**A target band gap among crystals of four elements**

The question is which of 12 crystals of four elements has a band gap of 4.58 eV to within 0.20 eV. The band gap is obtained candidate by candidate from HSE06@PBE calculations in GPAW. The calculations use crystal structures that had already been relaxed with another method, r2SCAN.

The following list gives the known mean atomic mass for all candidates.

| candidate | mean atomic mass (u) |
|---|---|
| MgZn3Cd4O8 (Pm) | 49.88 |
| MgZn2CdO4 (Pm) | 41.43 |
| AlGa4As4P (Imm2) | 63.65 |
| Al5In2As6P (Cm) | 60.36 |
| Mg4SiSnO8 (F-43m) | 26.57 |
| Ba6SiGeO10 (I-42m) | 60.26 |
| MgSi2SnN4 (Cm) | 31.90 |
| K2NaAlF6 (Fm-3m) | 24.22 |
| LaYAl2O6 (Imm2) | 37.78 |
| ZnAlGaO4 (I-4) | 32.30 |
| TlPbI2Br (Pmmm) | 149.06 |
| Al8Sb3As3P2 (P3m1) | 54.24 |

Within crystals of four elements, those with a higher mean atomic mass have in earlier results mostly shown a smaller band gap, so the mean atomic mass serves as a guide when choosing among the candidates.

Beginning with Mg4SiSnO8, we find a band gap of 5.04 eV. That is too high, so the next candidate should have a higher mean atomic mass: ZnAlGaO4, with 32.30 u, which gives 4.50 eV. This is the crystal we were looking for, so the search ends here after two runs.